Find the pressure for which the band gap of ZnS (R3m) is 2.32 eV, to within 0.03 eV. The band gap comes from PBE+D3(BJ) calculations in CP2K 2026.2. The available settings are 0, 3, 6 and 12 GPa. There are no runs at any other setting.

The first calculation, at 0 GPa, yields 2.15 eV.

Too low at an extreme setting means the search can only move one way. The next run uses 3 GPa and returns 2.31 eV.

That is close enough to 2.32 eV, within the tolerance, so the search ends after two runs.